**Searching over the pressure for a target lattice parameter a in Lu2Si2O7 (C2/m)**

At what pressure does the lattice parameter a of Lu2Si2O7 (C2/m) reach 6.7506 Å, to within 0.0040 Å? We answer this with calculations using r2SCAN+rVV10 in the unnamed plane-wave code. Calculations can only be run at the following settings: 0, 4, 8, 12 and 16 GPa.

The first run, at 12 GPa, gives 6.6776 Å. At this stage the value is too low. We know that pressure usually shortens the lattice parameters, so we move to 8 GPa and obtain 6.6944 Å. Not far enough yet, so the next run goes further, to 4 GPa. The result is 6.7177 Å. From a straight line through the two most recent points, the target lies near −1.6 GPa. At 0 GPa, the nearest available setting, the result is 6.7485 Å. This result is close enough to the target, so no further runs are needed.

The table below lists every run described above, in the order in which they were carried out.

| pressure (GPa) | a (Å) |
|---|---|
| 12 | 6.6776 |
| 8 | 6.6944 |
| 4 | 6.7177 |
| 0 | 6.7485 |